This example shows how to search 13 films that contain titanium for a density of states near the Fermi level of 0.92 states/eV per atom, to within 0.03 states/eV per atom, by calculating the density of states near the Fermi level of one candidate at a time with PBEsol in the unnamed code.

The table below lists the mean nearest-neighbour distance of each candidate, taken from earlier calculations.

| candidate | crystal structure | film | mean nearest-neighbour distance (Å) |
|---|---|---|---|
| TiSe(001) | Pnma | 9.3 Å | 2.493 |
| Ti3SeS2(010) | Cm | 8.2 Å | 2.419 |
| HfTi2NbN4(010) | C2/m | 7.6 Å | 2.041 |
| TiO(10-11) | P-62m | 7.1 Å | 1.956 |
| Ti3Mn3Rh3Ge2Sn(110) | – | 13 Å, Sn at the surface | 2.539 |
| TiNbAl2Ru4(10-10) | R-3m | 5.0 Å | 2.479 |
| TiVC2(110) | P4/mmm | 4.2 Å | 2.042 |
| Hf2TiNbC4(010) | C2/m | 6.4 Å | 2.077 |
| Ti2InNi2(100) | P4_2/mnm | 13.7 Å | 2.489 |
| TiVGe2(100) | Imm2 | 4.8 Å | 2.487 |
| TiB2(10-11) | P6/mmm | 10.1 Å | 1.917 |
| TiMo3N2(010) | Imm2 | 8.4 Å | 2.044 |
| TiCo3(111) | – | 8 Å, Co at the surface | 2.455 |

In earlier results for films that contain titanium, the mean nearest-neighbour distance and the density of states near the Fermi level mostly rise together, with a larger mean nearest-neighbour distance going with a higher density of states near the Fermi level. This tells us which candidate to pick. The first candidate is Ti3SeS2(010). Its density of states near the Fermi level comes out as 0.84 states/eV per atom. Too low. Following the rule of thumb, we move to a larger mean nearest-neighbour distance and try TiVGe2(100) (2.487 Å), which gives 0.93 states/eV per atom. This is close enough, so this crystal is our answer after two runs.